Using PW91 in SIESTA, we calculate the electron affinity of 10 films with (11-20) faces one at a time until one lies within 0.1 eV of 3.5 eV. These calculations start from structures relaxed with PBEsol.

For each candidate the band gap is already known from previous calculations, as shown below.

```
candidate          crystal structure   film  band gap (eV)
Hf2NiPtSn2(11-20)                R3m  4.4 Å          0.330
GaIn2SbAs2(11-20)               P3m1  8.6 Å          0.900
In2SbP(11-20)                   P3m1  8.7 Å          1.213
CdGeN2(11-20)                   P3m1  4.9 Å          0.272
Cd4HgTe5(11-20)                  R3m  6.9 Å          1.571
AlGa2AsP2(11-20)                P3m1  5.9 Å          0.361
MgZnCd2S4(11-20)                P3m1  6.0 Å          2.620
LaYO3(11-20)                    P3m1  3.8 Å          3.343
Pb5TeSeS3(11-20)                 R3m  6.4 Å          0.616
B2PN(11-20)                      R3m  7.2 Å          0.194
```

Among films with (11-20) faces, a larger band gap has mostly gone with a smaller electron affinity in earlier results. The search uses this to choose candidates.

1. The first candidate is In2SbP(11-20). Its electron affinity comes out as 3.7 eV.
2. We need a lower value and therefore a larger band gap. The next candidate, MgZnCd2S4(11-20) (2.620 eV), yields 3.5 eV.

This crystal meets the target of 3.5 eV, and the search stops here.